Using PBE in CP2K 2026.2, we look for the biaxial strain in the (001) plane at which HfCdAs2O8 (I-4m2) reaches a minimum direct gap of 3.18 eV, allowing a deviation of 0.01 eV. The crystal structures used here had been relaxed beforehand with PBEsol. It is worth keeping in mind that the runs are limited to a fixed set of settings, namely -2.4, -1.6, -0.8 and 0 %.

The search begins at 0 %, where the value is 3.10 eV. Since the first run, made at the end of the range, gave a value that was too low, every setting that could raise it lies on the same side. We take -1.6 % next and find 3.16 eV.

Drawing a straight line through the last two results, we expect the target near -2.13 %. We run the closest available setting, -2.4 %, and obtain 3.18 eV. This result is close enough to the target of 3.18 eV, and the search stops after three runs.